Here we're looking for the biaxial strain in the (010) plane that gives GePb4C3 (Amm2) a density of 8.97 g/cm³, within 0.02 g/cm³. The calculations are done with r2SCAN in VASP. Keep in mind that the choices are -3, -2, -1 and 0 %. We can't do a run at any other setting.

Our first run is at 0 %, and it comes out at 8.87 g/cm³.
So far the result is too low. The physics helps here: stretching a crystal usually lowers its density. Following that, we pick -1 %, which comes out at 8.98 g/cm³.
That's within the tolerance of the target, so we can stop here.